Which biaxial strain in the (001) plane gives Ba2IrO4 (I4/mmm) a density of 8.116 g/cm³, to within 0.020 g/cm³? Calculations with r2SCAN in VASP are used to find out. Consider only -1, 0, +1 and +2 %, since runs at any other setting are not possible here.

Start with 0 %. The result is 8.160 g/cm³.

The value so far is too high. Since stretching a crystal usually lowers its density, the next setting is +2 %. It gives 7.938 g/cm³.

The target is bracketed by 0 % and +2 %. At +1 %, inside this interval, the calculation gives 8.048 g/cm³.

The settings 0 % and +1 % are neighbours, and the target 8.116 g/cm³ lies between their results, but neither result is within the tolerance. The closer of the two is 0 %, with 8.160 g/cm³. Linear interpolation between the two results reaches the target at about +0.4 %.